# Search over pressure for the wanted density of PdPtSe4 (P2_1/c)

We want the pressure at which the density of PdPtSe4 (P2_1/c) comes to 8.18 g/cm³, give or take 0.04 g/cm³, and we are finding it with rev-vdW-DF2 in VASP. Runs are only possible at 0, 0.5, 1, 1.5 and 2 GPa.

Starting from 0 GPa, we get 7.67 g/cm³. Our current value is too low, and pressure raises the density. That tells us which side to search, so the next setting was 1 GPa, giving 8.17 g/cm³. With that inside the tolerance, we can stop. The search used two runs altogether.